Target: a minimum direct gap of 1.582 eV, within 0.100 eV. Candidates: 12 crystals that contain aluminium. Each is calculated in turn with r2SCAN in VASP. The calculations use structures relaxed beforehand with PBE.

For every candidate, the mean atomic mass is already known. It is listed below.

```
candidate           mean atomic mass (u)
Al3B3PN5 (P3m1)                    17.87
AlGaInSb3 (Cm)                     96.13
AlGaInN3 (Cm)                      42.26
La2AlCoO6 (P4/mmm)                 45.97
AlGaO3 (R3m)                       28.94
AlGaO3 (Cm)                        28.94
Cs2LiAlI6 (P4/mmm)                106.11
ScAlInN3 (P-3m1)                   38.13
Li2Al3AgO6 (C2/m)                  24.89
Y2Sc3AlN6 (P3m1)                   35.31
Al5InAs3P3 (Cm)                    47.28
AlBiTeO2 (I4mm)                    79.11
```

For crystals that contain aluminium, earlier results indicate that the minimum direct gap is mostly smaller where the mean atomic mass is higher. The search uses this to decide which candidate to try. The search starts with La2AlCoO6. The result is 0.818 eV. This is too low. The next candidate is Li2Al3AgO6, whose mean atomic mass is lower, at 24.89 u. It gives 3.375 eV. A straight line through the last two points meets the target near a mean atomic mass of 39.67 u. Among those left, ScAlInN3 is nearest with 38.13 u. Its result is 1.895 eV. A linear estimate from the last two results gives a mean atomic mass of about 40.93 u. The nearest candidate left is AlGaInN3 (42.26 u). Result: 1.553 eV. This is the one that was looked for, with the target of 1.582 eV met.